At which share of Au replaced by In does the density of Au (bcc) reach 19.318 g/cm³, within 0.600 g/cm³? Calculations with PBEsol in the unnamed code answer this. Only the settings 0, 25, 50, 75 and 100 % are available for the runs, so the answer has to be one of these.

The first run, at 50 %, gives 12.879 g/cm³. The value is below the target. With only one run, the direction is not yet known, so we try 25 % as well and obtain 16.272 g/cm³. From a straight line through the two latest points, the target should be near 3 %. At 0 %, the nearest possible setting, we get 19.188 g/cm³. The search is therefore complete after three runs, with the result within the tolerance.